### Search over biaxial strain in the (001) plane for a chosen volume per atom of Co (fcc)

The task is to find the biaxial strain in the (001) plane at which the volume per atom of Co (fcc) reaches 11.057 Å³, within 0.020 Å³. Calculations with PET-OMat-S in UPET answer this. Calculations are available only at -2.4, -1.2, 0, +1.2 and +2.4 %.

The first run is at 0 %. It gives 10.868 Å³.

A result that is too low calls for a change of setting. The change is chosen because stretching a crystal usually gives it more volume. +1.2 % is taken next. It yields 10.973 Å³.

By a straight line through the last two results, the target lies at about +2.2 %. Of the available settings, +2.4 % is nearest. It yields 11.057 Å³.

This value is close enough to the target. The search is complete.